Which of 12 crystals of space group Pm that contain nitrogen had an effective hole mass of 0.617 mₑ, within 0.050 mₑ? We calculated one candidate after another with PBE in VASP. From earlier calculations, the candidates had the following values of band gap:

<table>
<tr><th>candidate</th><th>band gap (eV)</th></tr>
<tr><td>AlGaSb2N4</td><td>0.521</td></tr>
<tr><td>Al3In2B3N8</td><td>0.838</td></tr>
<tr><td>YAl3N4</td><td>2.205</td></tr>
<tr><td>ScAlIn2N4</td><td>1.157</td></tr>
<tr><td>La2Y2N3F3</td><td>1.968</td></tr>
<tr><td>Al2Ga6P7N</td><td>0.749</td></tr>
<tr><td>Sc6AlInN8</td><td>0.603</td></tr>
<tr><td>Y4Sc2GaInN8</td><td>0.757</td></tr>
<tr><td>ZrSi3Ge2N8</td><td>2.303</td></tr>
<tr><td>Ga3InN4</td><td>0.824</td></tr>
<tr><td>Al2BAsN4</td><td>1.310</td></tr>
<tr><td>ZrSiGeN4</td><td>1.896</td></tr>
</table>

We relied on a trend seen earlier for crystals of space group Pm that contain nitrogen, where those with a larger band gap mostly also had a larger effective hole mass. The first candidate was ZrSiGeN4, with an effective hole mass of 1.583 mₑ. To bring the value down, we picked Sc6AlInN8, with a smaller band gap of 0.603 eV, and obtained 0.614 mₑ. This crystal was the one sought, which ended the search.